At which thickness of a film with (0001) faces does the ionisation energy of GeO2 (P3_221) come to 8.367 eV, within 0.001 eV? Calculations with PBE in CP2K 2026.2 answer this. For the crystal structures, a prior relaxation with PBEsol was used. At present, the runs are limited to 7.6, 11.4, 15.2 and 19 Å.

First, at 15.2 Å: 8.364 eV. Too low so far. A single point cannot tell which way the value moves, so another run is made at 7.6 Å, giving 8.186 eV.

That step moved away from the target. Going to the other side, the run at 19 Å gives 8.367 eV. Since this lies within the tolerance of the target, no further runs are needed.